### Identifying a crystal with a set formation energy among crystals of four elements

Among 16 crystals of four elements, we search for one with a formation energy of −2.636 eV/atom within 0.100 eV/atom. Candidates are computed one by one using PBE in VASP 6.6.1. Each candidate's mean atomic mass, available beforehand, is tabulated below.

| candidate | structure | mean atomic mass (u) |
|---|---|---|
| TaNbV2O8 | P-1 | 42.0 |
| AlGaBi2O6 | R3 | 61.1 |
| CoIrRuSi6 | I4mm | 57.9 |
| AlCoAgIr | F-43m | 96.5 |
| Zr2SnPb3O9 | Amm2 | 71.1 |
| AlGaBiN | Pmm2 | 79.9 |
| LiZr2BiO6 | P4/mmm | 49.4 |
| Zr2HfWS8 | C2/m | 66.8 |
| ZrHf2SnO8 | Pmm2 | 57.9 |
| AlGa7Sb6N2 | R3m | 79.6 |
| Sr2ZrSnO6 | P4/mmm | 48.1 |
| DyY2CoGe2 | Pnma | 90.8 |
| LuTa2BiSe8 | Cm | 114.8 |
| VAuPtSi3 | Pmc2_1 | 87.9 |
| PrCd2Co6Cu3 | P6_3/mmc | 75.8 |
| HoTiFe8Co3 | Imm2 | 64.3 |

The choice of candidates relies on a trend from earlier results for crystals of four elements: a higher mean atomic mass mostly goes with a higher formation energy.

Starting with HoTiFe8Co3 yields −0.108 eV/atom. Since the value is too high, TaNbV2O8 is tried next, having a lower mean atomic mass of 42.0 u. It yields −2.571 eV/atom. Matching the target of −2.636 eV/atom, this crystal is the one sought, found after two runs.